# Pressure as a control on the density of HgS (rock salt)

We ask at which pressure the density of HgS (rock salt) reaches 9.20 g/cm³, within 0.05 g/cm³, and answer with PET-OMat-S calculations in UPET. The answer has to come from a fixed set of settings, because runs are possible only at 0, 2, 4, 6 and 8 GPa.

At 8 GPa, our first run yields 9.81 g/cm³. So far the result is too high. We know that pressure raises the density. This points us to 4 GPa, and the run there gives 9.40 g/cm³. The last two runs, joined by a straight line, put the target at about 2.0 GPa. We take 2 GPa as the nearest setting and find 9.17 g/cm³. We are now within the tolerance, so no further run is needed. The search takes three runs in total.